For Li2TaNbO6 (R3), we look for the strain along [1-100] under uniaxial stress at which the density comes to 6.232 g/cm³, allowing a deviation of 0.008 g/cm³. Each run uses PET-OMAD-S+D3(BJ) in UPET. Calculations are available only at the following settings: 0, +1.5, +3 and +4.5 %.

To start, we try +3 %, which gives 6.126 g/cm³.

So far the result is too low. We know that stretching a crystal usually lowers its density. Following that, the next run uses 0 % and yields 6.229 g/cm³.

With this result inside the tolerance, the search ends after two runs.